TiC (rock salt): setting the density by varying the share of Ti replaced by Nb

At which share of Ti replaced by Nb does the density of TiC (rock salt) come to 5.0 g/cm³, within 0.1 g/cm³? This was determined from PBEsol calculations in VASP 6.6.1. It should be kept in mind that calculations are possible at 0, 25, 50, 75 and 100 % and at no other settings.

The initial run was done at 100 % and yields 7.9 g/cm³. A result that is too high at the edge of the range leaves only one direction open. Accordingly, 75 % was chosen next, giving 7.2 g/cm³.

Moving in the same direction, a run at 25 % was made, since the last step did not go far enough. It yields 5.8 g/cm³. The last step went the right way but not far enough, so 0 % is tried next. It gives 5.0 g/cm³. The result is close enough to the target of 5.0 g/cm³, and four runs were needed in total.